# Search among crystals of space group C2/m for a given density of states near the Fermi level

One candidate at a time, the density of states near the Fermi level of 9 crystals of space group C2/m is calculated with PBEsol+SOC in VASP until one lies within 0.050 states/eV per atom of 1.172 states/eV per atom. Before these calculations, all structures were relaxed with PBEsol.

Each candidate's mean atomic mass, known beforehand, appears in the table below.

```
candidate	mean atomic mass (u)
Cr2CoSe4	68.4
FeCo3Si2	48.1
CeCO	56.0
InCo2	77.6
Co4Ni	58.9
InCu2	80.6
Nb2Co7	66.5
SiGeSn	73.1
Fe3Ni	56.6
```

In earlier results for crystals of space group C2/m, the density of states near the Fermi level is mostly lower where the mean atomic mass is higher. This is used to choose the next candidate.

For Cr2CoSe4, the first candidate, the density of states near the Fermi level comes out as 0.512 states/eV per atom.

With the result too low, CeCO is chosen for its lower mean atomic mass of 56.0 u. It yields 1.644 states/eV per atom.

From a linear estimate through the last two results, the target lies near a mean atomic mass of 61.2 u. The closest remaining candidate is Co4Ni, at 58.9 u, which gives 1.109 states/eV per atom.

Drawing a straight line through the two latest results gives a mean atomic mass of about 58.6 u. Among the remaining crystals, Fe3Ni (56.6 u) is nearest, with a result of 1.181 states/eV per atom.

Its value matches the target of 1.172 states/eV per atom within the tolerance, so the search ends here.